## BaHgF4 (R-3m): pressure required for a target minimum direct gap

For BaHgF4 (R-3m), the pressure giving a minimum direct gap of 2.504 eV within 0.006 eV is located with PBEsol calculations in VASP. Calculations are available only at 0, 2, 4 and 8 GPa.

Starting at 4 GPa, the result is 2.449 eV. This falls short of the target, and a single point does not show which way to move. A run at 8 GPa gives 2.505 eV. The result matches the target of 2.504 eV within tolerance, and no further runs are needed. Interpolation between the runs places exactly 2.504 eV at about 7.93 GPa.